Which of the crystals of four elements meets a target formation energy

Here the question is which of 10 crystals of four elements reaches a formation energy of -1.1014 eV/atom, within 0.0800 eV/atom. We answer it by calculating one candidate after another with PBE in the unnamed code. The following table gives the known mean atomic mass of all candidates.

| candidate | structure | mean atomic mass (u) |
|---|---|---|
| Co2CuAuSn2 | P-3m1 | 103 |
| SrHfTi2O6 | R32 | 46 |
| CdPbTeS | R3m | 120 |
| Zn4CdCuO6 | Cm | 44 |
| ZrHfTi2S8 | Amm2 | 52 |
| YNbS2O2 | P-4m2 | 46 |
| VMn2AlO6 | R3 | 28 |
| Co2NiCu11Pt2 | I4/mmm | 79 |
| Mg2GeSnO6 | R3 | 34 |
| In6As3P2N | P31m | 82 |

The search draws on a trend among crystals of four elements: in earlier results, those with a higher mean atomic mass mostly show a higher formation energy.

The first candidate is Co2CuAuSn2, and its formation energy is 0.1105 eV/atom.

Since the value is too high, the search moves to Co2NiCu11Pt2, whose mean atomic mass is lower at 79 u. Its result is 0.0245 eV/atom.

The value lies above the target, and SrHfTi2O6, with a lower mean atomic mass of 46 u, comes next. The calculation yields -2.8912 eV/atom.

To raise the result, the next candidate is ZrHfTi2S8, whose mean atomic mass of 52 u is higher. It gives -1.1262 eV/atom.

With this result, the search has found the crystal it looks for.